Among 11 crystals of space group Cm that contain phosphorus, a crystal with a minimum optical phonon frequency within 1.00 cm⁻¹ of 65.12 cm⁻¹ is sought. Each candidate is calculated in turn with PBEsol, using VASP 6.6.1. Each candidate's mean atomic mass is known beforehand and is given here.

\begin{tabular}{lr}
\hline
candidate & mean atomic mass (u) \\
\hline
Al2SbAs2P & 59.4 \\
Al4Sb2AsP & 57.2 \\
In6Sb2AsP3 & 91.7 \\
Al5InAs3P3 & 47.3 \\
AlGa2AsP2 & 50.5 \\
Al4As3P & 45.5 \\
AlGaInP3 & 50.7 \\
CsPTeH2O3 & 42.7 \\
Ga4As3P & 66.8 \\
Al2GaIn2P5 & 50.8 \\
In6AsP5 & 76.6 \\
\hline
\end{tabular}

Since earlier results for crystals of space group Cm that contain phosphorus mostly pair a higher mean atomic mass with a lower minimum optical phonon frequency, the candidates are chosen accordingly.

A first calculation for In6AsP5 gives 49.30 cm⁻¹.

This lies below the target. With its lower mean atomic mass of 59.4 u, Al2SbAs2P is calculated next and gives 65.54 cm⁻¹.

The crystal matches the target value 65.12 cm⁻¹ within the tolerance, which ends the search.